A search over the pressure for a target Fermi velocity in LiZrPt2 (Heusler)

The question here is at which pressure the Fermi velocity of LiZrPt2 (Heusler) reaches 7.55 ×10⁵ m/s, within 0.01 ×10⁵ m/s. Calculations with PBEsol in VASP 6.6.1 answer it. Keep in mind that we can only run the calculations at 0, 2, 4 and 6 GPa, so the answer has to be one of those settings.

The first run, at 0 GPa, gives 7.51 ×10⁵ m/s. Starting at an extreme setting has a useful consequence here: the value was too low, so every remaining candidate lies on the same side. The next run used 4 GPa and returned 7.58 ×10⁵ m/s.

From the last two runs, a linear estimate gives about 2.3 GPa. Taking the nearest available setting, 2 GPa, the result is 7.55 ×10⁵ m/s. That is within the tolerance, so the search stops here.